Calculations with PBE+D3(BJ) in VASP are used to determine the biaxial strain in the (001) plane at which the in-plane stress of NiPS3 (C2/m) equals 1.5 GPa, within 0.2 GPa. The settings at which a calculation may be performed are restricted to -1, -0.5, +0.5 and +1 %.

A first run is made at +1 %, and a value of 1.8 GPa is obtained.

It is known that more stretching needs more tensile stress. With the current value too high, the setting is therefore moved to -0.5 %, and -1.0 GPa is obtained.

The target is seen to lie between the results at -0.5 % and +1 %, so +0.5 %, which lies between them, is tried next. It gives 0.9 GPa.

No setting meets the tolerance. The neighbouring settings +0.5 % and +1 % give results on either side of 1.5 GPa, and the nearer of them, from +1 %, is 1.8 GPa. Linear interpolation between the two places the target at about +0.83 %.